**Finding the biaxial strain in the (0001) plane that gives CrMoCN (P3m1) the wanted in-plane stress**

Here the target is an in-plane stress of 6.8 GPa for CrMoCN (P3m1), within 1.0 GPa, and the quantity we vary is the biaxial strain in the (0001) plane. Calculations are done with PBEsol in Quantum ESPRESSO. Keep in mind that calculations are available only at -2, -1, +1 and +2 %, so the answer has to be one of these settings.

The first run, at −1 %, gives −7.6 GPa. So far the result is too low. Recall that more stretching needs more tensile stress. Following that, we try +1 % next and obtain 7.1 GPa. This meets the target of 6.8 GPa within the tolerance, so no further runs are needed. The exact target of 6.8 GPa would lie at about +0.96 %, according to an interpolation between the runs.